Calculations with PET-OMAD-S (UPET) were used to establish which biaxial strain in the (0001) plane brings the strain normal to the plane of Si7GeSn2 (R3m) to 0.865 %, with a tolerance of 0.200 %. Runs are restricted to -3, -1.5, +1.5 and +3 %.

Starting at +1.5 %, the calculation yields -0.825 %. Given that a crystal that is stretched in a plane usually gets thinner across it, and that the value so far is too low, the next setting is -1.5 %. It gives 0.900 %. That is close enough to 0.865 %, and the search concludes after two runs. Exactly 0.865 % would correspond to about -1.44 %, as interpolation between the runs shows.